### A target surface energy among films with (11-20) faces

We look among 9 films with (11-20) faces for one whose surface energy is 0.320 J/m², to within 0.060 J/m². Each candidate is calculated separately with SevenNet-l3i5 in SevenNet 0.13.0. Here is the mean nearest-neighbour distance of each candidate, known from earlier calculations:

| candidate | crystal structure | film | mean nearest-neighbour distance (Å) |
|---|---|---|---|
| HgCdTe2(11-20) | P3m1 | 6.9 Å | 2.82 |
| Pb4SeS3(11-20) | R-3m | 8.6 Å | 2.77 |
| TiSiN2(11-20) | R-3m | 8.3 Å | 1.93 |
| Al5AsP4(11-20) | R3m | 5.9 Å | 2.36 |
| MgSnAs2(11-20) | R3m | 6.4 Å | 2.58 |
| MgAlInO4(11-20) | R3m | 8.2 Å | 1.93 |
| GaInSbN(11-20) | R3m | 3.9 Å | 2.10 |
| MgGeO3(11-20) | R-3 | 5.0 Å | 1.88 |
| MgMnMo2N4(11-20) | P-3m1 | 4.3 Å | 1.98 |

The choice is guided by earlier results for films with (11-20) faces, in which a larger mean nearest-neighbour distance mostly meant a lower surface energy.

The first run, for TiSiN2(11-20), gives 2.174 J/m².

Since that is too high, we pick a crystal with a larger mean nearest-neighbour distance, namely HgCdTe2(11-20) at 2.82 Å. It gives 0.113 J/m².

Linear estimate from the last two results: a mean nearest-neighbour distance of about 2.73 Å. The closest remaining candidate is Pb4SeS3(11-20) (2.77 Å). Result: 0.217 J/m².

Below target. Next is MgSnAs2(11-20), with a smaller mean nearest-neighbour distance of 2.58 Å. Result: 0.428 J/m².

After four runs, the search ends without a match. The rule behind the search, together with the results, puts the mean nearest-neighbour distance of the wanted crystal between 2.58 Å and 2.77 Å, and no candidate we have not yet tried lies in that interval. The nearest result was for Pb4SeS3(11-20), with 0.217 J/m².